We want to find which of 10 crystals with the fluorite structure that contain silicon has a formation energy of −0.239 eV/atom, within 0.040 eV/atom. We calculate the formation energy for one candidate at a time with r2SCAN in the unnamed code.

From earlier calculations, I already know the volume per atom of every candidate:

```
candidate  volume per atom (Å³)
RuSi2                    14.910
CaSi2                    24.113
NiSi2                    13.004
HfSi2                    20.203
TiSi2                    17.345
PtSi2                    15.967
SiGe2                    19.276
SiO2                      7.737
ZrSi2                    20.729
CoSi2                    12.511
```

For crystals with the fluorite structure that contain silicon, earlier results link a larger volume per atom to a higher formation energy in most cases, and this guides the choice.

We start with CaSi2, whose formation energy comes out at 0.538 eV/atom. Because the result is too high, we move to a smaller volume per atom and choose SiGe2 (19.276 Å³). Its result is 0.556 eV/atom. For SiGe2, the result departs from the target, which the rule of thumb does not predict. Other factors besides the volume per atom play a role, so we continue. Since the last value is too high, the next candidate is NiSi2, with a smaller volume per atom of 13.004 Å³. We obtain −0.352 eV/atom. The last two results suggest, by a straight line, a volume per atom of about 13.785 Å³ for the target. Among the candidates left, RuSi2 (14.910 Å³) is nearest, and its result is −0.237 eV/atom. The result falls within the tolerance, so this is the crystal the search is after.